A crystal with a set net spin moment per atom among crystals of three elements

One at a time, 13 crystals of three elements are calculated with LDA in GPAW 26.7.0 with local orbitals until one reaches a net spin moment per atom of 0.092 μB, within 0.008 μB. The geometries used here were relaxed with PBE+D3(BJ) in an earlier step.

Earlier calculations provide these densities of states near the Fermi level for the candidates:

```
candidate        DOS within 0.2 eV of the Fermi level (states/eV per atom)
ReTeSe (P-6m2)                                                        0.97
VPtTe4 (P2/m)                                                         0.66
VSnSe4 (P-3m1)                                                        0.47
VPtS4 (P2/m)                                                          0.43
VPtSe4 (P2/m)                                                         0.51
VAlTe4 (P-6m2)                                                        0.76
VMoS4 (P-6m2)                                                         0.51
VSbSe4 (P-6m2)                                                        0.54
VGaTe4 (P-6m2)                                                        0.96
TiReSe4 (P-6m2)                                                       0.74
VBiTe4 (P-6m2)                                                        0.75
VBiS4 (P-6m2)                                                         0.90
VSeS (P-6m2)                                                          1.02
```

Within crystals of three elements, earlier results indicate that the net spin moment per atom is mostly smaller where the density of states near the Fermi level is higher. This guides which candidate comes next.

1. The search starts with ReTeSe, which gives 0.001 μB.
2. This is too low, so the next candidate has a lower density of states near the Fermi level: VAlTe4, at 0.76 states/eV per atom. It gives 0.097 μB.

The search ends here. This crystal meets the target of 0.092 μB.